We want to find the biaxial strain in the (010) plane at which Mo2Te3S (Imm2) has a density of 7.024 g/cm³, give or take 0.010 g/cm³. To do so, we run calculations with rev-vdW-DF2 in VASP. Only the following settings can be computed: -1, -0.5, 0, +0.5 and +1 %.

The first run, at 0 %, gives 7.078 g/cm³. It is known that stretching a crystal usually lowers its density. Because the result obtained so far is too high, the next run uses +1 %, and it yields 6.976 g/cm³. Drawing a straight line through the two most recent results points to about +0.53 %. We take the closest setting, +0.5 %, and get 7.026 g/cm³. At +0.5 % we get 7.026 g/cm³, close enough to 7.024 g/cm³. The search is complete after three runs.

Here are the same runs again, set out in a table in the sequence in which they were done.

\begin{tabular}{lr}
\hline
strain (\%) & density (g/cm³) \\
\hline
0 & 7.078 \\
1 & 6.976 \\
0.5 & 7.026 \\
\hline
\end{tabular}